### Selecting from crystals of space group I4/mmm that contain oxygen by bulk modulus

Among 8 crystals of space group I4/mmm that contain oxygen, the search is for one with a bulk modulus of 111.3 GPa within 2.0 GPa, using PET-MAD-S 1.6 calculations in UPET, one candidate at a time.

Earlier calculations give the mean nearest-neighbour distance of each candidate, as listed below.

```
candidate  mean nearest-neighbour distance (Å)
Zr2N2O                                  2.0442
Ba2HfO4                                 2.2470
Bi2SeO2                                 2.5134
Ba3PtO4                                 2.3100
Bi2TeO2                                 2.5589
Ba3PdO4                                 2.3072
Ti2N2O                                  1.8876
Ba3NiO4                                 2.2122
```

The choice draws on earlier results for crystals of space group I4/mmm that contain oxygen: those with a larger mean nearest-neighbour distance mostly show a lower bulk modulus. For Bi2TeO2, the first candidate, the bulk modulus comes out as 72.2 GPa. With the result too low, Ba3PdO4 is chosen for its smaller mean nearest-neighbour distance of 2.3072 Å. It yields 89.1 GPa. Linear estimation from the last two results suggests a mean nearest-neighbour distance of about 1.9766 Å. With 2.0442 Å, Zr2N2O is the nearest candidate left. It yields 142.1 GPa. A straight line through the last two results puts the target at a mean nearest-neighbour distance of about 2.1970 Å. Of those left, Ba3NiO4 comes nearest (2.2122 Å), and it gives 90.5 GPa. No remaining candidate has a mean nearest-neighbour distance between 2.0442 Å and 2.2122 Å, which is where the results so far and the guiding rule put the wanted crystal. The search therefore ends without finding it. The nearest value was 90.5 GPa, obtained for Ba3NiO4.